The question is at which biaxial strain in the (100) plane the band gap of Ba2HfTiO6 (Amm2) reaches 2.64 eV, within 0.01 eV. Calculations with PBE in CP2K 2026.2 answer it. Before these calculations, the structures were relaxed with another method. That method was PBEsol. Calculations are available only at -1.5, -1, -0.5 and 0 %.

At 0 %, the first run gives 2.75 eV. With the starting setting at the edge of what is available and its result above the target, the search can only proceed in one direction. It moves to −1 %, where the calculation returns 2.64 eV. This value is close enough to 2.64 eV. The search ends after two runs.